# Which strain along [0001] under uniaxial stress gives the minimum direct gap we want for CaCN2 (R-3m)

Goal: find the strain along [0001] under uniaxial stress that brings the minimum direct gap of CaCN2 (R-3m) to 4.00 eV, give or take 0.02 eV. Method: PBEsol, code: Quantum ESPRESSO 7.5. Runs are possible only at 0, +1.5, +3 and +4.5 %.

The first run, at 0 %, gives 4.28 eV.

With the first run at an end of the range and its value too high, there is just one side left to search. Next in line is +3 %, giving 3.99 eV.

This is close enough to the target of 4.00 eV, and the search stops after two runs.